# Which of the crystals that contain oxygen has the density we are after?

We are looking for a crystal with a density of 6.00 g/cm³, within 0.30 g/cm³, among 10 crystals that contain oxygen. The density of each candidate is calculated with AM05 in SIESTA, one by one. Each candidate's mean atomic mass is known in advance, as the table shows:

```
candidate,structure,mean atomic mass (u)
TiSnPb2O6,I4mm,68
NbNO,I4_1md,41
AlIn3O6,R3,47
TiGe2O6,C222,32
AgAu3O2,R-3m,122
TaNb2CO2,Cm,68
TiGeO4,P-4m2,31
CaSeO4,I4_1/a,31
Li2GaRhO4,P-3m1,31
Ba2NiMoO6,Fm-3m,53
```

The choice is guided by a pattern seen earlier in crystals that contain oxygen. Those whose mean atomic mass is higher mostly have a higher density. The search begins with CaSeO4, giving 4.02 g/cm³. That falls short of the target, which points to a higher mean atomic mass. The choice is Ba2NiMoO6, with a mean atomic mass of 53 u, and it comes out at 6.78 g/cm³. The last two results, joined by a straight line, reach the target at a mean atomic mass of about 47 u. Among the remaining crystals, AlIn3O6 is nearest with 47 u, giving 6.59 g/cm³. The result is above the target, so we turn to a crystal with a lower mean atomic mass, namely NbNO (41 u), which gives 5.19 g/cm³. So the search closes without a find. To reach the target of 6.00 g/cm³, the guiding rule and the numbers gathered so far call for a mean atomic mass between 41 u and 47 u. None of the candidates left to try sits there, and the nearest value we saw was 6.59 g/cm³, for AlIn3O6.